We want the minimum direct gap of Ga2O3 (C2/m) to be 1.856 eV, give or take 0.050 eV. The setting we change is the biaxial strain in the (001) plane. Each run is a PBE calculation in VASP 6.6.1. The calculations can be done at -1.5, 0, +1.5 and +3 %. No other settings are available.

We start at 0 %. The result is 1.988 eV. This is above the target. One point alone shows no direction, so we add a run at +3 %. It gives 1.508 eV.

The linear estimate from the last two runs is about +0.8 %. The nearest setting is +1.5 %. There we get 1.760 eV. Neither 0 % nor +1.5 % gives a result within the tolerance. These two settings sit next to each other, and 1.856 eV lies between what they give. So there is no setting left to try. The nearest result comes from +1.5 %: 1.760 eV. Joining the two results with a straight line gives about +0.9 % for the target.